LaLuO3 (P3m1): finding the pressure that gives the wanted maximum zone-centre phonon frequency without LO shift

This search looks for the pressure giving LaLuO3 (P3m1) a maximum zone-centre phonon frequency without LO shift of 524.6 cm⁻¹, with a tolerance of 2.0 cm⁻¹. Each run is a PET-OMat-S calculation in UPET. We can run at 0, 3, 6 and 12 GPa and at no other settings.

We begin at 6 GPa, which gives 532.7 cm⁻¹.

As the value is too high and a single run gives no direction, the next run is at 12 GPa. It comes out at 550.9 cm⁻¹.

By a linear estimate the target sits at about 3.3 GPa, so the next run is at the nearest available setting, 3 GPa. Result: 523.3 cm⁻¹.

Inside the tolerance, so no further runs are needed. Three runs in all.